At which biaxial strain in the (001) plane does the density of Na2SO4 (Fddd) reach 2.54 g/cm³, within 0.01 g/cm³? Calculations with PBEsol in VASP are used to answer this question. Within this study, a crystal can be computed at 0, +1.5, +3 and +4.5 % only.

At 0 %, the starting point, the calculation returns 2.67 g/cm³. It is well established that stretching a crystal usually lowers its density. As the current result was too high, the setting +3 % was the sensible next choice, and it returned 2.54 g/cm³. The result falls within the tolerance, which concludes the search.